# Search over biaxial strain in the (0001) plane for the target minimum direct gap of AlGaIn2O6 (P-6m2)

The goal is the biaxial strain in the (0001) plane that brings the minimum direct gap of AlGaIn2O6 (P-6m2) to 4.10 eV, with a tolerance of 0.01 eV. The runs use PBE0@PBE in GPAW. A relaxation with PBE precedes these calculations and supplies the crystal structures. Only the settings -0.5, 0, +0.5 and +1 % are available for runs.

The search begins at +0.5 %, with a result of 4.13 eV. To find the direction after a result above the target, we run at -0.5 % and obtain 4.22 eV. The last two runs, joined by a straight line, point to roughly +0.83 %. At +1 %, the nearest available setting, the result is 4.09 eV. The result matches the target of 4.10 eV within the tolerance, and the search stops after three runs.